The goal is a maximum atomic spin moment of 2.114 μB, to within 0.080 μB, among 10 crystals that contain vanadium. Candidates are calculated one after another with r2SCAN in GPAW 26.7.0. The calculations use structures relaxed previously with PBE.

Earlier calculations give the following densities of states near the Fermi level for the candidates.

| candidate | structure | DOS within 0.2 eV of the Fermi level (states/eV per atom) |
|---|---|---|
| Li2VTe2 | P-4m2 | 0.3 |
| VSe | NiAs type | 0.3 |
| VAu4 | I4/m | 0.6 |
| BaV2C2 | P4mm | 0.6 |
| TaVO4 | Cmmm | 0.4 |
| HfV | CsCl type | 0.6 |
| Li2VSe2 | P-4m2 | 0.3 |
| V2S5 | Cmmm | 0.4 |
| V6AuSi | Pm-3 | 0.9 |
| VAg3 | Cu3Au type | 0.5 |

In earlier results for crystals that contain vanadium, densities of states near the Fermi level and maximum atomic spin moments mostly move in opposite directions: a higher density of states near the Fermi level, a smaller maximum atomic spin moment. The selection follows this trend.

1. The first candidate is VAg3, with a maximum atomic spin moment of 2.670 μB.
2. Above the target. Next is VAu4, whose density of states near the Fermi level is higher at 0.6 states/eV per atom, with a result of 2.089 μB.

This crystal matches the target value 2.114 μB, so the search stops after two runs.